## Search over share of Al replaced by Ga for the density of TiAl3O6 (R3)

Target: a density of 5.602 g/cm³ for TiAl3O6 (R3), within 0.080 g/cm³. Setting varied: share of Al replaced by Ga. Method: SevenNet-l3i5 in SevenNet 0.13.0. Values are available at 0, 33.3, 66.7 and 100 %. Other settings have no entries.

We start at 66.7 %. This gives 5.172 g/cm³. Too low. A single run gives no direction, so we try 100 %. The result is 5.657 g/cm³. This is close enough to 5.602 g/cm³. The search is complete.